# Searching crystals of three elements for a target elastic constant C11

The aim is to find, among 12 crystals of three elements, one with an elastic constant C11 of 56 GPa, within a tolerance of 9 GPa. The calculations use RPBE in SIESTA and are done one candidate at a time. Earlier calculations give the volume per atom for every candidate, as shown in the following table.

| candidate | structure | volume per atom (Å³) |
|---|---|---|
| Al2SbAs | P-4m2 | 27.46 |
| LiLa2Rh2 | P4/mbm | 23.93 |
| In2AsP | P3m1 | 29.14 |
| Al3SbAs2 | P3m1 | 26.52 |
| In4Sb3As | P-43m | 36.21 |
| Sr2LaIn | Heusler | 40.21 |
| RbHgF3 | cubic perovskite | 20.24 |
| ZrSnO3 | cubic perovskite | 14.82 |
| Cd2TeS | R3m | 32.42 |
| BaAgBi | P6_3/mmc | 35.72 |
| SrTiO3 | cubic perovskite | 12.47 |
| TaNbC2 | P4/mmm | 11.39 |

Earlier results for crystals of three elements show that those with a larger volume per atom mostly have a lower elastic constant C11. This guides the choice of the next candidate. The search begins with In2AsP, and the result is 87 GPa. Since the result exceeds the target, the next choice is Cd2TeS, whose volume per atom of 32.42 Å³ is larger. It yields 57 GPa. The search therefore ends with this crystal.